Shear strain between [010] and [100] required for a target mean nearest-neighbour distance in AlGa5Sb6 (Cm)

At which shear strain between [010] and [100] does the mean nearest-neighbour distance of AlGa5Sb6 (Cm) reach 2.6424 Å, within 0.0004 Å? This is answered with PBEsol calculations in VASP. The available settings are limited to 0, +1.8, +3.6 and +5.4 %.

The first run, at 0 %, gives 2.6478 Å.

Run one sat at the edge of the available settings and came out too high. With one side left to search, +3.6 % is next. Result: 2.6427 Å. The target was 2.6424 Å. This result is within tolerance, and the search stops here.